Using the unnamed code with r2SCAN+D3(BJ)-ATM, the search determines the biaxial strain in the (001) plane at which the birefringence of AlN (rock salt) equals 0.0202, within a tolerance of 0.0040. The available settings are -3.6, -2.4, -1.2 and 0 %, and runs at any other setting are not possible.

Starting at 0 %, the workflow obtains 0.0000.

With the starting setting at the edge of what is available and its result below the target, the search can only proceed in one direction. It moves to -1.2 %, where the calculation returns 0.0226. The result is within the tolerance, so the workflow accepts it and stops the search.